To find a crystal with a formation energy of -0.14 eV/atom (within 0.03 eV/atom) among 10 crystals that contain palladium, I ran LDA calculations in SIESTA 5.4.2, one candidate after another. The table below gives the mean nearest-neighbour distance for each candidate, taken from earlier calculations.

| candidate | structure | mean nearest-neighbour distance (Å) |
|---|---|---|
| Ti4PdPt3Ge4 | P-43m | 2.539 |
| Ta2PdBr3N3 | Cm | 2.123 |
| PdPtTe2 | C2/m | 2.609 |
| AuPdSn6Bi2 | P2 | 2.816 |
| NiPdSi2 | Pmn2_1 | 2.317 |
| CoPdSi2 | P2_1 | 2.365 |
| Fe2CoPd | P4/mmm | 2.533 |
| TiPdGe | half-Heusler | 2.531 |
| PdPtSi2 | P2_1/m | 2.423 |
| NiPdIr2Si2Ge2 | Pm | 2.384 |

I chose candidates with one trend in mind: in earlier results for crystals that contain palladium, those with a larger mean nearest-neighbour distance tend to have a higher formation energy. First up was NiPdSi2, at -0.55 eV/atom. The value falls short, which calls for a larger mean nearest-neighbour distance. Ti4PdPt3Ge4, with 2.539 Å, gave -0.82 eV/atom. With Ti4PdPt3Ge4 the search went backwards, despite the rule of thumb, so the mean nearest-neighbour distance evidently isn't everything. Since the result is below the target, I picked AuPdSn6Bi2, whose mean nearest-neighbour distance is larger, at 2.816 Å. It came out at -0.14 eV/atom. So this is the crystal in question, and the search ended after three runs.